The task: find the thickness of a film with (110) faces at which ZnSe (zinc blende) has a band gap of 1.73 eV, within 0.02 eV. We calculate with PBE in the unnamed plane-wave code. We restrict the search to 6.1, 10.1, 14.2 and 18.3 Å, since these are the only settings at which a run is possible.

The first run, at 6.1 Å, gives 1.91 eV. Our first choice is the setting at one end of the range, and the result is too high. Only one side is left to search. We continue with 14.2 Å, which gives 1.58 eV.

The target lies between the results at 6.1 Å and 14.2 Å, so we run next at 10.1 Å, between the two. It gives 1.72 eV. We are now within the tolerance, so no further run is needed. The search takes three runs in total.